### Which of the crystals that contain phosphorus has the wanted bulk modulus

Using PET-MAD-S 1.6 in UPET, I went through 13 crystals that contain phosphorus one at a time to find one with a bulk modulus of 167 GPa, allowing 3 GPa. Values of mean nearest-neighbour distance for all candidates were available from earlier calculations, as follows:

| candidate | structure | mean nearest-neighbour distance (Å) |
|---|---|---|
| Ga3In3AsP5 | P3m1 | 2.436 |
| NaLaZn4P4 | P2/m | 2.528 |
| AlIn2SbP2 | Imm2 | 2.532 |
| NaLaZn3CdP4 | Pm | 2.542 |
| BP | wurtzite | 1.963 |
| AlIn2SbP2 | P-3m1 | 2.709 |
| CdPbP2 | R3m | 2.570 |
| AlGa2In3Sb4P2 | C2 | 2.581 |
| GaIn3BiP3 | Pmm2 | 2.530 |
| AlInB6As4P4 | P1 | 2.070 |
| Al2In4PN5 | P3m1 | 2.080 |
| Al2SbP | P4/mmm | 2.716 |
| Na2Mg2SbP | P4mm | 2.808 |

Among crystals that contain phosphorus, earlier results showed mean nearest-neighbour distance and bulk modulus mostly moving in opposite directions: a larger mean nearest-neighbour distance usually meant a lower bulk modulus. This guided the choice. I started with AlGa2In3Sb4P2, which gave 52 GPa. That was too low, so I took a crystal with a smaller mean nearest-neighbour distance next: BP, with a mean nearest-neighbour distance of 1.963 Å. It gave 168 GPa. With this crystal inside the tolerance, the search was complete after two runs.